### Locating, among crystals of space group R-3m, a crystal of given minimum direct gap

The question here is which of 13 crystals of space group R-3m has a minimum direct gap of 1.3 eV, to within 0.1 eV. I calculated the minimum direct gap of the candidates one after another with PBEsol, using GPAW. The formation energy of every candidate is known from earlier calculations and is given in the following table.

```
candidate    formation energy (eV/atom)
BaSnF4                          -3.0072
Zr3Hf3N8                        -1.6764
Na7AgO4                         -0.8864
Ag2BrCl                         -0.3941
K4CdAs2                         -0.3950
Mg3ZnGe2O8                      -2.1870
InAgO2                          -1.0768
Cs4HfSnCl12                     -1.8607
Cs4HfTiCl12                     -2.0217
LiGaS2                          -0.9477
RbBiS2                          -0.8189
CsRbH2                          -0.1930
TiSnO4                          -2.1751
```

For crystals of space group R-3m, previous results indicate that the minimum direct gap is mostly smaller when the formation energy is higher. This guided my selection. The search opened with BaSnF4, which yielded 3.8 eV. This is too high, so I turned to a crystal with a higher formation energy: RbBiS2, whose formation energy is -0.8189 eV/atom. It gave 1.6 eV. A linear estimate from the last two results places the target near a formation energy of -0.5205 eV/atom. The nearest remaining candidate is K4CdAs2, with -0.3950 eV/atom, which gave 0.8 eV. The search did not yield a crystal with the target value of 1.3 eV. From the trend in my results and the rule I followed, the formation energy of such a crystal should lie between -0.8189 eV/atom and -0.3950 eV/atom, but no candidate that I have not yet computed falls there. The closest was RbBiS2, with 1.6 eV.